At which biaxial strain in the (0001) plane does the minimum direct gap of InF3 (R-3c) come to 7.182 eV? The answer is found by calculations with PBE0@PBE in GPAW 26.7.0. A deviation of up to 0.005 eV is accepted. Before these calculations, the structures had been relaxed with PBEsol. Calculations are restricted to the settings -1.5, -0.75, 0, +0.75 and +1.5 %.

The search starts at +1.5 %. The result is 7.077 eV. An extreme setting was used first. Its result is too low. This leaves the settings on one side only. The workflow selects +0.75 % from them and obtains 7.093 eV. More change in the same direction is needed. The next run uses −0.75 %. It yields 7.156 eV. A straight line through the last two runs reaches the target at about −1.37 %. The nearest available setting is −1.5 %. The run at −1.5 % gives 7.179 eV. The result is close enough to the target. The search finishes after four runs.

The table below lists all runs described above, in the order in which they were made.

```
strain (%)  minimum direct gap (eV)
1.5                           7.077
0.75                          7.093
−0.75                         7.156
−1.5                          7.179
```